This part of the work searches over biaxial strain in the (11-20) plane for FeTe (NiAs type) until its density matches 9.27 g/cm³ to within 0.01 g/cm³, using PBEsol calculations in VASP. The available settings are -0.75, 0, +0.75 and +1.5 %, and nothing in between can be run.

Starting from +1.5 %, we get 9.04 g/cm³. So far the result is too low. Since stretching a crystal usually lowers its density, we moved to +0.75 % next, and that gave 9.11 g/cm³.

The linear estimate from the two most recent runs is about -0.96 %, so we went to the nearest available setting, -0.75 %. That gives 9.27 g/cm³. This is close enough to the target of 9.27 g/cm³, and we stop after three runs.